Goal: find the biaxial strain in the (110) plane at which LiNi2Sn (Heusler) has a strain normal to the plane of 1.6 % (±0.2 %). All runs used PBE in the unnamed code. Runs are only available at -2, -1, +1 and +2 %.

At −1 % the result is 0.8 %. A crystal that is stretched in a plane usually gets thinner across it. With the current value too low, that points to −2 %, and the run there gives 1.7 %. That is close enough, so the search stops after two runs. For exactly 1.6 %, interpolation gives about −1.89 %.